Choosing the strain along [001] under uniaxial stress for a set mean nearest-neighbour distance in AlRu (CsCl type)

Wanted is the strain along [001] under uniaxial stress at which the mean nearest-neighbour distance of AlRu (CsCl type) comes to 2.5991 Å, give or take 0.0008 Å. The answer comes from calculations with SevenNet-l3i5 in SevenNet. The available settings are limited to -2.4, -1.2, 0, +1.2 and +2.4 %.

The search starts at 0 %. The result is 2.6026 Å. So far the value is too high. It is known that stretching a crystal usually moves its atoms apart. This points to -2.4 % as the next setting. The result is 2.5958 Å. The linear estimate from the last two runs is about -1.2 %. The next run uses the nearest available setting, -1.2 %, and gives 2.5989 Å. The result is close enough to the target. No further runs are needed.